We calculate the mean nearest-neighbour distance of WMoS4 (P-6m2) with PBE+D3(BJ) in VASP at several values of the pressure until it equals 2.3854 Å within 0.0009 Å. The available settings are 0, 1.5, 3 and 6 GPa, and no others.

The run at 0 GPa comes out at 2.4030 Å. The value is too high. Since pressure usually brings the atoms closer together, the next setting is 3 GPa, which gives 2.3935 Å. A straight line through the last two runs reaches the target near 5.6 GPa. The nearest available setting, 6 GPa, gives 2.3851 Å. This matches 2.3854 Å within the tolerance. The search ends after three runs.